We look for the biaxial strain in the (100) plane at which BaSrTiSnO6 (Pmmm) has a volume per atom of 13.27 Å³, within 0.03 Å³, using rigid-ion Morse in LAMMPS. We can run the calculations at -1.2, 0, +1.2 and +2.4 %, and at no other settings.

The first run, at 0 %, gives 13.08 Å³. Because stretching a crystal usually gives it more volume, a value that is too low calls for +2.4 % next. This run gives 13.46 Å³. A linear estimate from the last two runs puts the target near +1.2 %. We run at +1.2 %, the closest setting available, and get 13.27 Å³. The result lies within the tolerance, and the search is done after three runs.